Goal: the pressure that brings the volume per atom of ZnS (P6_3mc) to 19.818 Å³, within 0.050 Å³. Each run is a calculation with MACE-MPA-0 in MACE. For reference, the settings that can be run are 0, 1.5, 3 and 4.5 GPa. Values in between cannot be computed directly.

First run: at 0 GPa, the value is 20.226 Å³.

So far the result is too high. It is known that pressure lowers the volume per atom. That points to 3 GPa as the next setting, and it gives 19.455 Å³.

A linear estimate from the last two points puts the target near 1.6 GPa. I run at 1.5 GPa, the closest setting, and get 19.817 Å³.

The result is within the tolerance, so no further runs are needed. The search took three runs in total.